I search for the biaxial strain in the (0001) plane at which the density of MoS2 (R3m) comes to 5.053 g/cm³, accepting a deviation of 0.010 g/cm³. Each run is a SevenNet-l3i5+D3(BJ) calculation in SevenNet 0.13.0. Runs are only possible at -1.5, -0.75, 0, +0.75 and +1.5 %.

My first calculation is at -1.5 %, and the result is 5.220 g/cm³. With the value too high, I use the fact that stretching a crystal usually lowers its density and pick -0.75 % next. This gives 5.164 g/cm³. I draw a straight line through the last two results. It meets the target near +0.74 %, so I run at +0.75 %, the closest setting, and get 5.054 g/cm³. With this I have met the target of 5.053 g/cm³ after three runs.